# Finding the share of Sb replaced by P that gives Al2SbAs (R3m) a target lattice parameter a

We want the lattice parameter a of Al2SbAs (R3m) to come to 7.1414 Å, give or take 0.0300 Å, and we look for the share of Sb replaced by P that does this. Each run is a MACE-MPA-0+D3(BJ) calculation in MACE. Our choice is restricted to 0, 33.3, 66.7 and 100 %, because these are the only settings at which a run can be done.

At 100 %, the starting point, the result is 6.7877 Å. The first run used a setting at one end of the range, and its value came out too low. That leaves only settings on one side, so the next run uses 33.3 %, which gives 7.0567 Å. The linear estimate from the two latest results is about 12 %. The closest setting to that is 0 %, which gives 7.1925 Å. The target of 7.1414 Å falls between the results for 0 % and 33.3 %, but both miss it by more than the tolerance. Of the two, 0 % is closer, giving 7.1925 Å. Interpolating linearly between them, we would reach 7.1414 Å at about 13 %.